The target is a band gap of 1.578 eV, within 0.100 eV, among 14 crystals of space group Cm that contain phosphorus. Each candidate's band gap is calculated in turn with MS2 in GPAW 26.7.0. The crystal structures had been relaxed with r2SCAN before these calculations.

Each candidate's mean atomic mass is known beforehand and listed here.

```
candidate     mean atomic mass (u)
Al4In2As3P3                  54.60
Ga8AsP7                      53.10
Al8AsP7                      31.72
In8AsP7                      75.64
Al3In2Sb2P3                  64.70
AlGa4AsP4                    50.47
Ga4In2As3P3                  68.85
KPH2SeO3                     24.88
KPH2SO3                      19.02
AlGa2In2AsP4                 59.49
AlGa3P4                      45.01
AlGaIn2As3P                  72.76
AlGaIn2AsP3                  61.77
KPTeH2O3                     30.96
```

The choice of candidates rests on earlier results for crystals of space group Cm that contain phosphorus: those with a higher mean atomic mass mostly have a smaller band gap.

The first candidate is AlGaIn2AsP3, with a band gap of 1.405 eV. The value is too low, so a lower mean atomic mass is needed. AlGa2In2AsP4, at 59.49 u, gives 1.527 eV. This crystal is the one being sought, so the search ends after two runs.